We looked for a crystal among 12 films that contain magnesium whose electron affinity is 4.719 eV, within 0.090 eV, calculating one candidate at a time using PBE in Quantum ESPRESSO. For reference, here is the band gap of every candidate, taken from previous calculations.

| candidate | crystal structure | film | band gap (eV) |
|---|---|---|---|
| MgZnTe2(11-20) | P3m1 | 6.7 Å | 2.29 |
| MgF2(001) | rutile | 7.7 Å | 5.92 |
| MgZn4Te4Se(100) | Imm2 | 4.4 Å | 1.89 |
| Mg5Te2S3(100) | I-4m2 | 8.6 Å | 2.14 |
| CaMgH4(100) | P2_1/m | 17.3 Å | 2.52 |
| MgZnO2(100) | Pmn2_1 | 5.0 Å | 2.22 |
| CaMg2Sn2S5(100) | I4/mmm | 8.0 Å | 1.44 |
| MgZn2CdO4(010) | Cm | 6.8 Å | 1.44 |
| Mg2ZnO3(010) | C2/m | 4.5 Å | 0.93 |
| MgGeP2(110) | I-42d | 6.2 Å | 0.61 |
| Mg5ZnO6(100) | C2/m | 6.4 Å | 2.96 |
| SrMgCdP2(0001) | – | 15 Å, Mg at the surface | 1.09 |

Within films that contain magnesium, the band gap and the electron affinity have mostly moved in opposite directions in earlier results: a larger band gap, a smaller electron affinity. That helps decide where to look.

Starting with Mg5Te2S3(100), the calculated electron affinity is 3.286 eV. Too low, so we looked for a smaller band gap. The choice is MgGeP2(110), whose band gap is 0.61 eV, and the result is 4.681 eV. That matches the target of 4.719 eV, and the search ends with this crystal.